## Determination of the share of Ge replaced by Si at which NiPd2PtGe4 (Pm) attains a given lattice parameter b

Calculations with PBE in SIESTA are used to determine the share of Ge replaced by Si at which the lattice parameter b of NiPd2PtGe4 (Pm) equals 3.51 Å, within 0.01 Å. It is assumed that runs are possible at 0, 25, 50, 75 and 100 % and at no other settings.

A first run is made at 25 %, and a value of 3.59 Å is obtained.
A value above the target is obtained, and a second point is needed to see the trend. At 75 %, the result is 3.51 Å.
This value is accepted, as it lies within the tolerance of the target.